The pressure is varied until the lattice parameter a of LaAl3Au (I4mm), calculated with r2SCAN+rVV10 in VASP, lies within 0.0040 Å of 4.2631 Å. Calculations are available only at 0, 1.5, 3 and 6 GPa.

Starting at 0 GPa, the value is 4.3515 Å.

3 GPa comes next and gives 4.3052 Å. It was chosen because the value so far is too high and pressure usually shortens the lattice parameters.

A straight line through the last two runs reaches the target at about 5.7 GPa. The nearest available setting, 6 GPa, gives 4.2636 Å.

The search therefore ends, since the result is within the tolerance.